### Finding the biaxial strain in the (0001) plane that gives Ag (hcp) a target Drude plasma energy

We determine, through calculations with PBEsol in VASP 6.6.1, the biaxial strain in the (0001) plane at which the Drude plasma energy of Ag (hcp) equals 9.031 eV within 0.004 eV. Only the settings -0.5, 0, +0.5 and +1 % were available for the calculations, and any answer must be drawn from them.

We begin at −0.5 %, which yields 9.084 eV. With the first run at a limit of the range and its value too high, the search could move in one direction only. It turned next to +0.5 %, and the result was 9.022 eV.

The target lies between the results at −0.5 % and +0.5 %, so the next run is at 0 %, between the two. It gives 9.044 eV. Although the results for the adjacent settings 0 % and +0.5 % enclose the target of 9.031 eV, both lie outside the tolerance, so the search found no suitable setting. The closest is +0.5 %, with 9.022 eV, and a straight-line estimate puts the crossing at about +0.30 %.